# Which of the crystals that contain oxygen has the wanted effective electron mass

The question is which of 13 crystals that contain oxygen has an effective electron mass of 2.132 mₑ to within 0.080 mₑ. The effective electron mass is obtained candidate by candidate from LDA calculations in GPAW. Before these calculations, the structures were relaxed with PBEsol, which is not the method used for the values themselves. Each candidate has already had its minimum direct gap calculated, and these earlier results are summarised below.

\begin{tabular}{lrr}
\hline
candidate & structure & minimum direct gap (eV) \\
\hline
HfTi2SnO8 & P2 & 3.12 \\
TiGeO4 & F-43m & 4.29 \\
Si2CO6 & C2 & 6.33 \\
Ba2ScTaO6 & Pmm2 & 1.20 \\
Ba2ZrPbO6 & P4/mmm & 0.90 \\
Al2O3 & C2/m & 4.86 \\
Ba2TiPbO6 & P4mm & 1.58 \\
MgIr2O4 & spinel & 0.97 \\
CaHfAl2O6 & Imm2 & 4.07 \\
KLaZr2O6 & P4/mmm & 3.16 \\
YInO3 & R3c & 2.71 \\
SrCaSn2O6 & P4/mmm & 2.39 \\
CsReO4 & I4\_1/amd & 4.12 \\
\hline
\end{tabular}

Since earlier results for crystals that contain oxygen show that a larger minimum direct gap mostly comes with a larger effective electron mass, we choose the next candidate with this in mind.

1. The first candidate is TiGeO4, whose effective electron mass comes out at 4.270 mₑ.
2. The value is too high. A smaller minimum direct gap should help, so we take Ba2ScTaO6, whose minimum direct gap is 1.20 eV, and obtain 0.476 mₑ.
3. On a straight line through the last two points, the target corresponds to a minimum direct gap of about 2.55 eV. We therefore take SrCaSn2O6, whose minimum direct gap of 2.39 eV is the closest left, and obtain 0.210 mₑ.
4. Contrary to the rule of thumb, SrCaSn2O6 takes us further from the target. The minimum direct gap evidently does not decide everything, and we go on from here. Since the result is below the target, we turn to a crystal with a larger minimum direct gap, namely CsReO4 (4.12 eV). It gives 2.131 mₑ.

This is the crystal we were looking for, so the search ends here after four runs.